This workflow searches for the biaxial strain in the (001) plane that brings the longitudinal speed of sound of Mg3ZnO4 (P4/mmm) to 8.68 km/s (tolerance 0.02 km/s). Each run is a PBEsol calculation in Quantum ESPRESSO. No intermediate settings are available, as runs are limited to -2.4, -1.6, -0.8 and 0 %.

Starting at -0.8 % gives a value of 8.48 km/s.

The value is below the target. With only one point, the direction is not yet known, so the next run is at 0 %, giving 8.37 km/s.

A straight line through the last two runs reaches the target at about -2.25 %. The nearest available setting is -2.4 %, which gives 8.67 km/s.

As this falls within the tolerance, the search is complete after three runs.